# Tuning the minimum direct gap of Si3GeO8 (Pmmm) by pressure

Goal: find the pressure that brings the minimum direct gap of Si3GeO8 (Pmmm) to 4.114 eV within 0.030 eV, using LDA calculations in SIESTA. I can run the calculation at 0, 5, 10 and 15 GPa and at no other setting.

The first run, at 10 GPa, gives 4.323 eV.

The result lies above the target. To see which way the value moves, I made a second run at 0 GPa. It comes out at 3.865 eV.

A linear estimate from the last two points puts the target near 5.4 GPa. I ran the closest setting, 5 GPa, and got 4.100 eV.

That meets the target within tolerance. I ended the search after three runs.

The complete run log, in order of execution, is as follows.

| pressure (GPa) | minimum direct gap (eV) |
|---|---|
| 10 | 4.323 |
| 0 | 3.865 |
| 5 | 4.100 |